Finding the biaxial strain in the (001) plane that gives VClO (Pmmn) a target volume per atom

Which biaxial strain in the (001) plane brings the volume per atom of VClO (Pmmn) to 15.955 Å³, within 0.020 Å³? The answer is sought with rev-vdW-DF2 in VASP 6.6.1. Calculations are available only at the following settings: -2.4, -1.6, -0.8 and 0 %.

The first run, at 0 %, gives 16.182 Å³. The value so far is too high. Since stretching a crystal usually gives it more volume, the next run moves to −1.6 %, which gives 15.953 Å³. That falls within the tolerance, which ends the search. It took two runs in total. Between the runs, an interpolation places 15.955 Å³ at about −1.586 %.